### Setting the biaxial strain in the (0001) plane to hit a target volume per atom for CuScO2 (P6_3/mmc)

The volume per atom of CuScO2 (P6_3/mmc) should come to 12.96 Å³, within 0.03 Å³. I searched for the biaxial strain in the (0001) plane that does this, using PBE in VASP. Keep in mind that the settings are limited to -1.6, -0.8, 0, +0.8 and +1.6 %.

At 0 %, the result was 13.10 Å³.

The value is too high. From physics, stretching a crystal usually gives it more volume. So the next run uses -0.8 %. The result is 12.95 Å³.

This lies within the tolerance of the target. The search took two runs.

Interpolating between runs, exactly 12.96 Å³ would be reached at about -0.747 %.